This study searches among 10 point defects in crystals that contain magnesium for one with a maximum gap near the Fermi level of 2.95 eV, to within 0.20 eV, calculating candidates one by one with HSE06 in the unnamed code. The distance to the site's neighbours of each candidate is already known from earlier calculations and is listed in the table below.

```
candidate    crystal structure                      defect  mean distance to neighbours (Å)
MgGa2SiN4                I-42m  Ge-doped, cell of 40 atoms                           1.8929
MgTi2O5                   Cmcm   P-doped, cell of 48 atoms                           2.4306
Mg2PN3                  Cmc2_1                    8.33% As                           1.7726
MgTe                  wurtzite  Co-doped, cell of 48 atoms                           2.6737
MgTiNi2Sb2               I-42d                    6.25% Te                           2.8274
MgCd2Hg2Te5              I-4m2  Bi-doped, cell of 30 atoms                           2.8339
BaMgF4                  Cmc2_1                    6.25% Cl                           2.3632
MgCd5S6                   P3m1  Te-doped, cell of 36 atoms                           2.7779
MgPSe3                       –               25% Si, sheet                           2.2404
La2MgGeO6                  R-3  Si-doped, cell of 40 atoms                           1.8053
```

Previous work on point defects in crystals that contain magnesium indicates that a larger distance to the site's neighbours usually accompanies a smaller maximum gap near the Fermi level. This relation helps decide which candidate to try next. Starting with Si-doped La2MgGeO6, we obtain 5.98 eV. The result lies above the target, so the next choice is BaMgF4 with 6.25% Cl, with a larger distance to the site's neighbours of 2.3632 Å. This gives 7.81 eV. The calculation for BaMgF4 with 6.25% Cl did not follow the rule of thumb, as its result lies further from the target. The distance to the site's neighbours is thus only a rough guide, and the search proceeds. As the result exceeds the target, we turn to a crystal with a larger distance to the site's neighbours, namely Bi-doped MgCd2Hg2Te5 (2.8339 Å), which yields 0.57 eV. A straight line through the last two results puts the target at a distance to the site's neighbours of about 2.6792 Å. Of the candidates left, Co-doped MgTe (2.6737 Å) comes nearest, and it gave 2.88 eV. The result falls within the tolerance, so this crystal is the one sought, found after four runs.